**Screening films with (10-10) faces that contain antimony for a given surface energy**

Which of 10 films with (10-10) faces that contain antimony has a surface energy of 0.537 J/m², within 0.010 J/m²? The surface energy is calculated with PET-OMAD-S in UPET, one candidate at a time. Previous calculations provide the following mean nearest-neighbour distance for the candidates.

```
candidate           crystal structure    film  mean nearest-neighbour distance (Å)
AlSb(10-10)                  wurtzite  15.0 Å                                2.640
CaHgSb(10-10)                   P-62m  13.8 Å                                3.010
GaSb(10-10)                  wurtzite  15.2 Å                                2.623
In6Sb5P(10-10)                  P-3m1   7.3 Å                                2.828
LiSbTe2(10-10)                  P-3m1  11.1 Å                                2.899
PtSb2(10-10)                    P-3m1  10.4 Å                                2.625
NaSnSb(10-10)                  P6_3mc   3.7 Å                                2.864
PtSb(10-10)                 NiAs type  11.0 Å                                2.715
CuAuSb2(10-10)                  P-3m1  14.9 Å                                2.653
Al2Ga3InSb6(10-10)               P31m   6.6 Å                                2.643
```

Earlier results for films with (10-10) faces that contain antimony show that those with a larger mean nearest-neighbour distance mostly have a lower surface energy. This guides the choice of candidates. For PtSb2(10-10), the first candidate, the surface energy is 0.874 J/m². Above target, so the next candidate is LiSbTe2(10-10), with a larger mean nearest-neighbour distance of 2.899 Å. It gives 0.312 J/m². A straight line through the two latest results gives a mean nearest-neighbour distance of about 2.789 Å. In6Sb5P(10-10) comes nearest with 2.828 Å, and its result is 0.444 J/m². Below target, so the next candidate is CuAuSb2(10-10), with a smaller mean nearest-neighbour distance of 2.653 Å. It gives 0.537 J/m². The search ends with this crystal.